### Bulk modulus of crystals of space group R-3: screening for a target value

One candidate at a time, PBEsol calculations in VASP 6.6.1 are used to find which of 11 crystals of space group R-3 reaches a bulk modulus of 108.47 GPa, to within 4.00 GPa. The formation energy of each candidate, taken from earlier calculations, is listed below.

```
candidate  formation energy (eV/atom)
GaInF6                        -2.5728
Zn3CdSe8                      -0.3289
CdTiO3                        -2.3653
MgCdC2O6                      -1.7883
La2HfPbO6                     -3.0183
YScO3                         -3.6263
MgSnSe3                       -0.6549
Pd2PtTe6                      -0.3825
MgTiS3                        -1.3313
PdPt2Te6                      -0.3980
CaMgC2O6                      -2.2566
```

Earlier results for crystals of space group R-3 show that those with a higher formation energy mostly have a lower bulk modulus. This trend, which holds for crystals of space group R-3, was used to guide the choice.

First run, MgSnSe3: bulk modulus 58.70 GPa.

To raise the value, MgCdC2O6 is calculated (formation energy -1.7883 eV/atom, lower): 109.11 GPa.

This matches the target within the tolerance, and the search ends with this crystal.